AlAs (zinc blende): adjusting biaxial strain in the (111) plane to reach a wanted density

The aim here is a density of 3.75 g/cm³ for AlAs (zinc blende), accurate to 0.01 g/cm³, and the setting to vary is the biaxial strain in the (111) plane. All runs use PBEsol in VASP 6.6.1. It is worth stating the constraint explicitly: the only settings available for runs are -1, -0.5, 0, +0.5 and +1 %.

A first run at -0.5 % yields 3.72 g/cm³.
The value so far is too low. Since stretching a crystal usually lowers its density, the next setting should lie on the side this indicates, and so we take -1 %, which gives 3.75 g/cm³.
This is within the tolerance, and the search is complete after two runs.